This memo tracks a search on Sr3Fe2O6 (I4/mmm). The biaxial strain in the (110) plane is varied until the volume per atom is 14.651 Å³ within 0.050 Å³. All runs use PET-OMat-S in UPET. The run grid is fixed at -2.4, -1.2, 0, +1.2 and +2.4 %. Points between these settings cannot be run.

First run, at 0 %: 14.357 Å³.

The value so far is too low. Since stretching a crystal usually gives it more volume, the next setting is +2.4 %. It gives 14.894 Å³.

A linear estimate puts the target near +1.3 %. The run at +1.2 %, the nearest available, gives 14.623 Å³.

That meets the target. +1.2 % gives 14.623 Å³. The search took three runs.

The table gives every run described above, in order of execution.

| strain (%) | volume per atom (Å³) |
|---|---|
| 0 | 14.357 |
| 2.4 | 14.894 |
| 1.2 | 14.623 |